To find a maximum atomic spin moment of 0.268 μB, within 0.020 μB, among 10 crystals that contain aluminium, I ran BLYP calculations in SIESTA for one candidate after another. Before these calculations, the structures were relaxed with a different method, PBE.

Earlier calculations provide the density of states near the Fermi level for every candidate, as shown in the following table.

```
candidate  structure  DOS within 0.2 eV of the Fermi level (states/eV per atom)
V3AlO6            R3                                                        0.7
Al2CoNi       P4/mmm                                                        0.5
TiAlAs2        P-4m2                                                        0.9
Al2CoIr       P4/mmm                                                        0.3
TiAlCoNi        P4mm                                                        0.9
TiAlSb2        P-4m2                                                        1.0
TiAl2Ni       I4/mmm                                                        1.0
Al2CoPt       P4/mmm                                                        0.4
Al2CoCu       P4/mmm                                                        0.4
AlCo2Ir       P4/mmm                                                        1.0
```

Among crystals that contain aluminium, a higher density of states near the Fermi level has generally gone together with a larger maximum atomic spin moment in earlier results. The selection here is guided accordingly.

The calculation for TiAlSb2, the first candidate, gives 0.943 μB.

The value is too high. Moving to a lower density of states near the Fermi level, the next candidate was Al2CoNi, with 0.5 states/eV per atom, and it gave 0.447 μB.

Draw a straight line through the last two points. It reaches the target at a density of states near the Fermi level of roughly 0.3 states/eV per atom. Al2CoIr, at 0.3 states/eV per atom, is the closest match left. It gives 0.257 μB.

With this result, the crystal sought has been found, after three runs.